Calculations with PBEsol, performed in Quantum ESPRESSO 7.5, are used to determine the biaxial strain in the (001) plane at which Mg2ZnCdO4 (P4/mmm) attains a strain normal to the plane of -1.2 %, within 0.3 %. Calculations can be carried out only at the following settings: -3, -1.5, +1.5 and +3 %.

The search begins at +3 %, where the result is -2.5 %. At this stage the result was too low. It is known that a crystal that is stretched in a plane usually gets thinner across it. Accordingly, the search moved to +1.5 %, where the calculated value was -1.3 %. This result lies within the tolerance, and the search ended.